Question: at which biaxial strain in the (0001) plane does the density of MgZnSeS (P3m1) reach 3.445 g/cm³, within 0.009 g/cm³? Calculations with MACE-MPA-0 in MACE are used to answer it. Only the following settings can be checked: -2, -1, 0, +1 and +2 %.

Starting at 0 % yields 3.537 g/cm³. The value so far is too high. Since stretching a crystal usually lowers its density, the next run moves to +2 %, which gives 3.448 g/cm³. Since this is within tolerance, the search ends after two runs.